Let me now determine at which biaxial strain in the (100) plane the volume per atom of Sr2HfRuO6 (I4/m) equals 13.382 Å³ to within 0.030 Å³. I calculate it with PBE, running VASP 6.6.1. The runs I have available cover -2, -1, 0, +1 and +2 % and nothing in between.

My first calculation is at +1 %. It gives 13.294 Å³.

Since the value is too low and stretching a crystal usually gives it more volume, I shift to +2 %. The result there is 13.449 Å³. The target 13.382 Å³ lies between the results for +1 % and +2 %, which are neighbouring settings, but neither is close enough. The nearer of the two is +2 %, with 13.449 Å³. A straight line between them would reach the target at about +1.6 %.